Which of these 9 crystals that contain gallium has a band gap of 1.083 eV, within 0.070 eV? We calculate the band gap for one candidate at a time, using PBEsol in SIESTA. Each candidate's formation energy is known from earlier calculations, as shown in this table:

```
candidate      structure  formation energy (eV/atom)
Lu3GaO6               Cm                       -3.20
GaIn3As4              Pm                       -0.22
Ga2O3                R3m                       -1.96
Cs2LiGaCl6        P4/mmm                       -1.76
NbV2Ga              Ama2                       -0.17
Al2Ga3Sb2As2P         Cm                       -0.26
GaInTe2             R-3m                       -0.28
Sc4Ga3N7              Cm                       -1.47
Ga4In4Sb5As3        Pmm2                       -0.13
```

Here is a helpful pattern from earlier results: among crystals that contain gallium, the band gap mostly falls as the formation energy rises. So we let the formation energy guide our choice.

We start with NbV2Ga. Its band gap comes out as 0.000 eV. That is too low, so next we try a crystal with a lower formation energy: Sc4Ga3N7, whose formation energy is -1.47 eV/atom. It gives 1.112 eV. This crystal matches the target of 1.083 eV, so we are done after two runs.